Finding the pressure at which Cs2SnCl6 (Fm-3m) has the required band gap

This section looks for the pressure at which the band gap of Cs2SnCl6 (Fm-3m) is 2.45 eV, within 0.01 eV. All runs use WC in ABINIT 10.8.3. Structures used here come from an earlier relaxation with r2SCAN. The accessible settings are limited to 0, 0.5, 1 and 2 GPa, and no intermediate values can be run.

At 0 GPa, the first run gives 2.65 eV. With the first run at the end of the available range and its result too high, all remaining candidates lie on one side. 0.5 GPa is tried next and gives 2.59 eV. The last two runs, joined by a straight line, put the target near 1.67 GPa. 2 GPa is the closest available setting and gives 2.45 eV. This is within the tolerance of the target, and the search ends.